Volume per atom of Cs2InAgCl6 (Fm-3m) as a function of share of Cl replaced by F

At what share of Cl replaced by F does the volume per atom of Cs2InAgCl6 (Fm-3m) come to 26.07 Å³, within 0.50 Å³? Calculations with PET-MAD-S 1.6 in UPET 0.3.1 answer this. Results are available solely for 0, 33.3, 66.7, 83.3 and 100 %.

A first calculation at 100 % yields 18.62 Å³.

Since the result at the extreme setting was already too low, the search continues on the one remaining side with 66.7 %, which gives 23.25 Å³.

A straight line through the last two runs reaches the target at about 46 %, and the nearest available setting, 33.3 %, gives 25.88 Å³.

This meets the target within the tolerance and concludes the search.